We look for the biaxial strain in the (10-10) plane at which the mean nearest-neighbour distance of MoN (NiAs type) reaches 2.1505 Å, within 0.0010 Å, using PBEsol in VASP. Any run has to use one of -2.4, -1.6, -0.8 and 0 %.

The first run, at 0 %, gives 2.1597 Å.

So far the result is too high. Given that stretching a crystal usually moves its atoms apart, −1.6 % is the natural next step, and it gives 2.1410 Å.

Next, a linear estimate: about −0.79 %. The nearest available setting is −0.8 %, and it gives 2.1501 Å.

Target reached: −0.8 % gives 2.1501 Å, using three runs in total.